Calculations with r2SCAN in the unnamed plane-wave code are used to find the share of S replaced by Se at which LaS (rock salt) has a maximum zone-centre vibration frequency of 259 cm⁻¹, to within 4 cm⁻¹. At settings other than 0, 25, 50, 75 and 100 %, no runs could be done.

Starting at 100 % gives a value of 180 cm⁻¹.

With the first run at the limit of the range and its value too low, only the settings on the far side were left to try. 75 % came next and gave 210 cm⁻¹.

A straight line through the last two runs reaches the target at about 34 %. The nearest available setting is 25 %, which gives 242 cm⁻¹.

The last step went the right way but not far enough, so the next run is at 0 %, further on. It gives 258 cm⁻¹.

This meets the target within the tolerance, which ended the search.

For reference, the runs above are listed in the table below in the order they were performed.

| share replaced (%) | max. vibration at Γ (cm⁻¹) |
|---|---|
| 100 | 180 |
| 75 | 210 |
| 25 | 242 |
| 0 | 258 |